### What pressure brings VMnAs2Br2 (Pm) to the wanted volume per atom

Problem: find the pressure for which the volume per atom of VMnAs2Br2 (Pm) is 19.427 Å³, within 0.030 Å³. Method: calculations with PBEsol, carried out in VASP. Only the settings 0, 0.5, 1 and 1.5 GPa are available for the runs, so the answer has to be one of these.

The search begins with a run at 0 GPa, which gives 20.116 Å³. It is known that pressure lowers the volume per atom. Since the value so far is too high, this points the search toward 1 GPa, and that setting gives 19.654 Å³. From a straight line through the two latest points, the target should be near 1.49 GPa. At 1.5 GPa, the nearest possible setting, we get 19.434 Å³. At 1.5 GPa, the value is 19.434 Å³, which meets the target of 19.427 Å³. The search took three runs.